Selecting from crystals that contain indium by band gap

The question was which of 12 crystals that contain indium came to a band gap of 1.04 eV, within 0.20 eV. Candidates were calculated one after the other with HSE06 in the unnamed code. Geometry: relaxed with r2SCAN prior to the calculations recorded here.

Candidates, with their mean atomic mass already known:

| candidate | mean atomic mass (u) |
|---|---|
| In2CO (P3m1) | 64 |
| InMo3Te3 (P6_3/m) | 112 |
| ScAl2InO6 (Cm) | 31 |
| Sc3AlInN5 (R3m) | 35 |
| GaIn3N4 (P6_3mc) | 59 |
| InBiS2 (P2_1/m) | 97 |
| AlIn4As2P3 (R3m) | 73 |
| LiInS2 (I-42d) | 46 |
| In3Cu5O4 (P2) | 61 |
| YSc2In2N5 (C2/m) | 48 |
| Zr2TiIn (P4/mmm) | 86 |
| In2SiGeO7 (Cm) | 40 |

For crystals that contain indium, earlier results showed mean atomic mass and band gap moving in opposite directions: where the mean atomic mass was higher, the band gap was mostly smaller. The candidates were chosen accordingly.

1. Started with Zr2TiIn, which gave 0.00 eV.
2. Since the value was too low, the next candidate needed a lower mean atomic mass. AlIn4As2P3, at 73 u, was run and gave 1.15 eV.

The value fell within the tolerance, so the search ended with this crystal.